# Which of the crystals that contain silicon comes closest to the wanted estimated Vickers hardness

This search runs through 14 crystals that contain silicon to find an estimated Vickers hardness of 6.0 GPa, allowing 0.2 GPa. Calculations with r2SCAN in VASP 6.6.1 are done for one crystal at a time. Values of the formation energy from earlier calculations are given below for all candidates.

```
candidate           formation energy (eV/atom)
SiSn (P-6m2)                            0.1330
Si7Ge (Pm)                              0.0178
Si2GeSn (P-4m2)                         0.1218
SiSn (zinc blende)                      0.1495
SiGe (wurtzite)                         0.0368
Si4GeSn3 (P-43m)                        0.1424
Ge2SiN4 (spinel)                       -0.3815
SiGe (I2_12_12_1)                       0.0091
Si5GeSn2 (Amm2)                         0.0976
SiSn (P3m1)                             0.1589
Si2GeSn (Fmm2)                          0.1900
Si2Ge (P3m1)                            0.0258
SiGe (P6_3mc)                           0.0229
SiGe7 (P-43m)                           0.0066
```

For crystals that contain silicon, earlier results indicate that the estimated Vickers hardness is mostly lower where the formation energy is higher. This serves as a guide.

The search starts with Si2GeSn (P-4m2), which gives 7.7 GPa. Since the value is too high, the search moves to a higher formation energy. SiSn (P3m1), with 0.1589 eV/atom, gives 6.3 GPa. To bring the value down, a candidate with a higher formation energy is taken: Si2GeSn (Fmm2), at 0.1900 eV/atom. The result is 5.9 GPa. This crystal fulfils the condition. The search ends after three runs.